## Which of the crystals of space group C2 has the required effective electron mass

The problem is to find which of 10 crystals of space group C2 has an effective electron mass of 0.27 mₑ, within 0.03 mₑ. The effective electron mass is calculated with PBEsol in SIESTA, for one candidate at a time.

We begin from the values of minimum direct gap found in earlier calculations, which are given for each candidate in the table.

```json
[
  {"candidate": "BaTi2O5", "minimum direct gap (eV)": 2.603},
  {"candidate": "MgSi2GeO7", "minimum direct gap (eV)": 3.736},
  {"candidate": "SnC2O6", "minimum direct gap (eV)": 3.210},
  {"candidate": "MgV2CdO7", "minimum direct gap (eV)": 2.762},
  {"candidate": "B5Sb2AsN2", "minimum direct gap (eV)": 0.864},
  {"candidate": "ZnGa4CdSe8", "minimum direct gap (eV)": 1.370},
  {"candidate": "ZnIn4CdSe8", "minimum direct gap (eV)": 0.855},
  {"candidate": "ZnAl4CdSe8", "minimum direct gap (eV)": 2.153},
  {"candidate": "Si2Ge3PbN8", "minimum direct gap (eV)": 1.484},
  {"candidate": "SiGe3O8", "minimum direct gap (eV)": 3.757}
]
```

The choice is guided by a tendency seen in earlier results for crystals of space group C2: a larger minimum direct gap mostly goes with a larger effective electron mass.

The first calculation, for ZnIn4CdSe8, yields an effective electron mass of 0.10 mₑ. As the result is too low, we proceed to ZnGa4CdSe8, whose minimum direct gap of 1.370 eV is larger. The calculation gives 0.13 mₑ. This is too low, so a crystal with a larger minimum direct gap is taken next: Si2Ge3PbN8, with a minimum direct gap of 1.484 eV. It gives 0.25 mₑ. This meets the requirement, and the search is complete after three runs.